At which share of P replaced by As does the formation energy of GeP (single layer) reach -0.020 eV/atom, within 0.002 eV/atom? We answer this with calculations using revPBE in SIESTA. Runs can be done at 0, 33.3, 50, 83.3 and 100 %, and at no other setting.

The first setting tried is 100 %, which gives -0.057 eV/atom. The result of the first run, made at the edge of the range of settings, was below the target. This leaves settings on one side only. Of these, 83.3 % is run next, with the result -0.049 eV/atom. A straight line through the last two runs reaches the target at about 23 %. The nearest available setting is 33.3 %, and it gives -0.028 eV/atom. A linear estimate from the last two runs puts the target near 14 %. We use the closest available setting, 0 %. It gives -0.021 eV/atom. This is within the tolerance, so the search ends.

The table below lists all runs described above, in the order in which they were made.

| share replaced (%) | formation energy (eV/atom) |
|---|---|
| 100 | -0.057 |
| 83.3 | -0.049 |
| 33.3 | -0.028 |
| 0 | -0.021 |